The aim is to find the biaxial strain in the (001) plane at which Zn2SeS (P-4m2) has a minimum direct gap of 2.683 eV, within 0.007 eV. The minimum direct gap is calculated with G0W0@PBE in VASP 6.6.1. Structural relaxation was done in advance, with PBEsol. Runs are possible only at the following settings: -1, 0, +1 and +2 %.

The first run, at 0 %, gives 2.651 eV. The result falls short of the target, and one run gives no direction. The second run, at +2 %, yields 2.539 eV. A straight line through the two latest results gives about -0.6 %. The nearest setting that can be used is -1 %. It gives 2.687 eV. This meets the target of 2.683 eV within the tolerance, and the search is complete after three runs.